### Crystals of space group Pm-3n: screening by density of states near the Fermi level

The density of states near the Fermi level of 14 crystals of space group Pm-3n is calculated one by one with LDA (VWN) in FLEUR until one comes to 1.406 states/eV per atom within 0.030 states/eV per atom. All crystal structures are those relaxed with PBEsol before the present runs. Candidates listed with their known mean atomic mass:

| candidate | mean atomic mass (u) |
|---|---|
| V3Ir | 86.26 |
| V3Ni | 52.88 |
| Zr3Hg | 118.57 |
| V3Ga | 55.64 |
| V3Si | 45.23 |
| Nb3Ga | 87.11 |
| Nb3Rh | 95.41 |
| Zr3Tl | 119.51 |
| V3Sn | 67.88 |
| Zr3Au | 117.66 |
| Zr3Sn | 98.10 |
| V3Ge | 56.36 |
| V3Pt | 86.98 |
| Mn3Ge | 59.36 |

In earlier results for crystals of space group Pm-3n, those whose mean atomic mass is higher mostly have a lower density of states near the Fermi level. The selection follows this rule, restricted to crystals of space group Pm-3n. The first candidate is Nb3Ga, with a density of states near the Fermi level of 1.496 states/eV per atom. Above target, so a higher mean atomic mass is needed. Zr3Sn, at 98.10 u, gives 1.423 states/eV per atom. With this result the crystal meets the target of 1.406 states/eV per atom, after two runs in all.